## Thickness of a hydrogen-capped film with (110) faces as a control parameter for the minimum direct gap of SiC (zinc blende)

The aim was to identify the thickness of a hydrogen-capped film with (110) faces at which SiC (zinc blende) has a minimum direct gap of 4.1 eV, within 0.1 eV. To this end, GLLB-SC calculations were carried out with GPAW 26.7.0. The atomic positions and cell parameters had been optimized with PBE before these calculations were performed. The search is limited to the values 4.6, 6.2, 7.7 and 9.3 Å, at which calculations can be performed.

A value of 3.5 eV resulted from the initial run at 9.3 Å. The first run was performed at an end of the range of settings and fell short of the target. The remaining candidates therefore lay on one side only, and the calculation was repeated with 7.7 Å, giving 3.7 eV. Since the previous change was insufficient though correct in direction, the next run was made further on, at 4.6 Å, yielding 4.7 eV. The target lies between the results at 4.6 Å and 7.7 Å, so 6.2 Å was chosen next. It gave 4.1 eV. This result agrees with the target within the tolerance, so that no further runs were required.